## Setting biaxial strain in the (001) plane so that Al2Ga3As5 (I-4m2) has the wanted density

r2SCAN calculations in VASP 6.6.1 are used to find the biaxial strain in the (001) plane at which Al2Ga3As5 (I-4m2) has a density of 4.75 g/cm³, to within 0.01 g/cm³. Only the settings -2, -1, 0, +1 and +2 % are open for runs.

Initial setting 0 % gives 4.64 g/cm³. Current value: too low. It is known that stretching a crystal usually lowers its density. This points to -1 % as the next setting, and it gives 4.70 g/cm³. On a straight line through the last two runs, the target falls at about -1.8 %. The run at -2 %, closest to that, gives 4.75 g/cm³. This meets the target within the tolerance, and no further runs are needed.